**Tuning the mean nearest-neighbour distance of ScNi (CsCl type) by pressure**

The pressure required for ScNi (CsCl type) to have a mean nearest-neighbour distance of 2.668 Å, within a tolerance of 0.004 Å, is found through a series of r2SCAN+rVV10 calculations in VASP 6.6.1. Calculations are available only at the settings 0, 4, 8 and 12 GPa.

The first run, at 0 GPa, gives 2.720 Å.
Physical reasoning fixes the next step. The present value is too high, and pressure usually brings the atoms closer together, so the search continues with 8 GPa, giving 2.667 Å.
With the result inside the tolerance, the search is complete after two runs.